Finding the pressure that gives TaC (P3m1) a set mean nearest-neighbour distance

The aim is to find the pressure that gives TaC (P3m1) a mean nearest-neighbour distance of 2.056 Å, to within 0.001 Å. We run calculations with PET-MAD-S 1.6 in UPET 0.3.1 to find it. The runs are limited to 0, 2, 4, 6 and 8 GPa.

We start at 0 GPa. The result is 2.078 Å. The value so far is too high. We know that pressure usually brings the atoms closer together. So the next run used 2 GPa. It gave 2.072 Å. From the last two runs, a straight line puts the target near 7.3 GPa. We use 8 GPa, which is nearest. This gives 2.056 Å. This is within the tolerance of the target, so the search ends.